Among 14 crystals of space group P3m1, we look for a density of 9.9 g/cm³. Anything within 0.2 g/cm³ will do. The density comes from PBE+D3(BJ) calculations in GPAW, done for one candidate after another.

The mean atomic mass needs no new calculation. Here are the known values for all candidates.

| candidate | mean atomic mass (u) |
|---|---|
| NbMoTeSe3 | 92.2 |
| GeSnAs2 | 85.3 |
| InAgNF | 63.9 |
| TaPF | 77.0 |
| AlGaIn2Se3S | 74.4 |
| NbWMo2S8 | 60.4 |
| VMo3Se4S4 | 65.2 |
| Mo2TeSe3 | 92.7 |
| AlB3SbN3 | 27.9 |
| TaAsF | 91.6 |
| TaSbF | 107.2 |
| GaIn3Se2S2 | 79.5 |
| In2SbP | 95.6 |
| TaBiC2 | 103.5 |

For crystals of space group P3m1, past results show a trend. When the mean atomic mass is higher, the density is mostly higher as well. We let this guide the search.

We begin with AlB3SbN3. Its calculated density is 4.9 g/cm³. Since the value is too low, a crystal with a higher mean atomic mass is chosen next. This is GaIn3Se2S2, with 79.5 u, and it gives 5.0 g/cm³. With the result below the target, the search moved to TaSbF, whose mean atomic mass is higher at 107.2 u, and obtained 9.8 g/cm³. This crystal meets the target, 9.9 g/cm³, and we stop after three runs.